The share of Sn replaced by Si is varied until the effective electron mass of SnO2 (rutile) comes to 0.217 mₑ, within 0.010 mₑ. The runs use PBEsol in Quantum ESPRESSO. A run can be set up at 0, 25, 50, 75 and 100 %, but not at any other setting.

The first run, at 50 %, gives 0.277 mₑ.

The value is too high. With only one run the direction is unknown, so the next run is at 25 %. It gives 0.217 mₑ.

This result is close enough to the target, so no further run is needed.